We looked for a crystal among 13 crystals that contain oxygen whose static permittivity is 54, with a tolerance of 2. Each candidate was calculated in turn with PBE in VASP.

The table below lists the band gap of each candidate, taken from earlier calculations.

```
candidate   structure  band gap (eV)
YAsO4        I4_1/amd          3.679
Zr3GeO8          C2/m          2.151
CdAl2O4        spinel          2.671
NaTiAgWO6          R3          1.734
Li4H3ClO3      P2_1/m          4.686
NbNO           I4_1md          1.140
Ba2CaTeO6        I4/m          3.080
CaSnB2O6          R-3          3.687
ZrHf2TiO8       I-42m          3.323
HfSn3O8            P2          1.991
NaIO4          I4_1/a          1.874
HfTiO4          F-43m          3.996
Ba2SrTi3O9       P3m1          2.416
```

Our choice was guided by earlier results for crystals that contain oxygen, where those with a larger band gap mostly have a lower static permittivity.

The first candidate is Ba2SrTi3O9, and its static permittivity comes out as 47.

The value is below the target, so we picked HfSn3O8, which has a smaller band gap (1.991 eV). Its result is 15.

With HfSn3O8 the value moved the wrong way, even though the rule of thumb said otherwise. The band gap alone does not settle it, so we went on. Since the result is below the target, I picked NaTiAgWO6, whose band gap is smaller, at 1.734 eV. It came out at 55.

This crystal fits the target of 54, and the search ends after three runs.